# Searching silver-doped crystals that contain platinum for a wanted substitution energy

This search covers 14 silver-doped crystals that contain platinum. The goal is a substitution energy of 1.315 eV, within 0.070 eV. Candidates are calculated one at a time with PET-OMat-S in UPET.

The table below lists the distance to the site's neighbours of each candidate from earlier calculations.

| candidate | crystal structure | defect | mean distance to neighbours (Å) |
|---|---|---|---|
| NiPd2PtSi2 | P-4m2 | Ag-doped, cell of 24 atoms | 2.7065 |
| Al2Pt | I4/mmm | Ag-doped, +1% biaxial strain in the (001) plane, cell of 24 atoms | 2.6751 |
| GaHg2PtPb2 | R-3m | Ag-doped, cell of 24 atoms | 3.0325 |
| LiPt7 | Fm-3m | Ag-doped, cell of 32 atoms | 2.7992 |
| FeNi6Pt | P4/mmm | Ag-doped, cell of 32 atoms | 2.6009 |
| CuPt7 | Fm-3m | Ag-doped, cell of 32 atoms | 2.8345 |
| NiPtSi2 | P4mm | Ag-doped, cell of 32 atoms | 2.5949 |
| VPt3 | Cu3Au type | Ag-doped, cell of 32 atoms | 2.7979 |
| Y2NiPtBi2 | R3m | Ag-doped, cell of 24 atoms | 2.9583 |
| PtRu | R-3m | Ag-doped, +1% biaxial strain in the (0001) plane, cell of 32 atoms | 2.8050 |
| MgPd2Pt5 | I4/mmm | Ag-doped, cell of 32 atoms | 2.8271 |
| Pt | fcc | Ag-doped, cell of 27 atoms | 2.8133 |
| LiCdPt6 | P4/mmm | Ag-doped, cell of 32 atoms | 2.8324 |
| LiZn3CdPt3 | P-4m2 | Ag-doped, cell of 32 atoms | 2.7974 |

We know something about silver-doped crystals that contain platinum from earlier results. When their distance to the site's neighbours rises, their substitution energy mostly falls. So a candidate with a larger distance to the site's neighbours likely has a lower substitution energy.

We begin with Ag-doped PtRu, which gives 0.607 eV.

We are below the target. Next is Ag-doped Al2Pt, with a smaller distance to the site's neighbours of 2.6751 Å. Its result is 2.479 eV.

By a straight line through the last two results, we need a distance to the site's neighbours of about 2.7559 Å. Ag-doped LiZn3CdPt3 has 2.7974 Å, the nearest value left. Its result is 1.284 eV.

The value agrees with 1.315 eV within the tolerance. So this crystal is the one we wanted.